Worked example: which biaxial strain in the (001) plane yields the wanted mean nearest-neighbour distance for Ti2V2CN (C2/m)

The task is to find the biaxial strain in the (001) plane that brings the mean nearest-neighbour distance of Ti2V2CN (C2/m) to 1.9948 Å, within 0.0010 Å. Each run is a calculation with PET-OMAD-S in UPET. The calculations are limited to the settings -0.5, 0, +0.5 and +1 %.

Start with a run at +1 %. This gives 2.0079 Å. We have a value that is too high. It is known that stretching a crystal usually moves its atoms apart. That points the search toward 0 %. With 0 % we obtain 1.9974 Å. The last step went the right way, but not far enough. We continue to -0.5 %. This gives 1.9919 Å. We cannot hit 1.9948 Å with any available setting. The two neighbours -0.5 % and 0 % bracket it, but both fall outside the tolerance. The closer one is 0 %, which gives 1.9974 Å. By linear interpolation, the target corresponds to about -0.24 %.